Among 10 crystals of the CsCl type, the crystal with a transverse speed of sound of 2.863 km/s, within 0.040 km/s, was searched for by calculating candidates individually with EAM in LAMMPS.

Values of volume per atom for each candidate, taken from earlier calculations, are listed below.

```
candidate,volume per atom (Å³)
TaMo,16.72
TiNi,14.15
FeCo,11.37
AlNi,11.36
TaFe,13.84
WMo,15.90
AlCo,10.94
TaW,16.77
AgMo,16.43
TiMo,16.38
```

In previous work on crystals of the CsCl type, crystals with a larger volume per atom were found for the most part to have a lower transverse speed of sound. This observation informed the order in which candidates were examined.

The search started with AlNi, yielding 3.285 km/s. The result lies above the target. The next candidate, TaFe, has a larger volume per atom (13.84 Å³) and gave 1.855 km/s. Since the value was too low, FeCo was calculated next, its volume per atom of 11.37 Å³ being smaller. The result was 2.857 km/s. As the value lies within the tolerance, this is the crystal sought, found after three runs.